**SrTaNO2 (I4/mcm): finding the biaxial strain in the (001) plane that gives a wanted in-plane stress**

At what biaxial strain in the (001) plane does the in-plane stress of SrTaNO2 (I4/mcm) reach -7.19 GPa, within 1.00 GPa? Calculations with PBEsol in VASP were used to find out. Bear in mind that we can only look at -2.4, -1.2, +1.2 and +2.4 %, since those are the settings for which runs can be done here.

The first run, at +1.2 %, gives 4.22 GPa. The value so far is too high. Since more stretching needs more tensile stress, the next setting to try is -2.4 %, which gives -9.52 GPa. The results at -2.4 % and +1.2 % fall on either side of the target. A run at -1.2 %, in between, gives -4.58 GPa. No setting reaches the target within the tolerance. The target of -7.19 GPa lies between the results for -2.4 % and -1.2 %, which are neighbours, but neither is close enough. The nearer one is -2.4 %, with -9.52 GPa. A straight line between the two results would hit the target at about -1.8 %.